This brief seeks the strain along [010] under uniaxial stress that brings the mean nearest-neighbour distance of Si2GeSnO8 (Pmmm) to 1.836 Å within 0.001 Å, using PBEsol in VASP. No settings other than 0, +0.5, +1 and +1.5 % are available for calculation.

First run: 1.826 Å at 0 %. With the result too low and given that stretching a crystal usually moves its atoms apart, the search moves to +0.5 %: 1.829 Å.

The straight line through the two most recent runs meets the target at about +1.67 %. At +1.5 %, the nearest setting, the result is 1.836 Å. The result is close enough to the target, and no further runs are needed.